Adjusting biaxial strain in the (0001) plane to obtain a given volume per atom for Be3Cd3Se5S (P3m1)

For Be3Cd3Se5S (P3m1), we seek the biaxial strain in the (0001) plane that brings the volume per atom to 21.3 Å³, allowing a deviation of 0.1 Å³. The values come from unnamed-code calculations with PBE. Calculations are available at -4.5, -3, -1.5 and 0 % and at no other settings.

The first run, at 0 %, gives 22.6 Å³. So far the result is too high. It is known that stretching a crystal usually gives it more volume, and this points the search toward -1.5 %. The value there is 22.1 Å³. A straight line through the last two runs reaches the target at about -3.9 %. The nearest available setting is -4.5 %, which gives 21.1 Å³. Bracketed by the runs at -4.5 % and -1.5 %, the target is to be sought between these settings. A run at -3 % gives 21.6 Å³. For the target of 21.3 Å³, the search ends without a match. The adjacent settings -4.5 % and -3 % fall on either side of it, neither within the tolerance. Closest is -4.5 %, at 21.1 Å³, and a straight line between the two results meets the target near -3.9 %.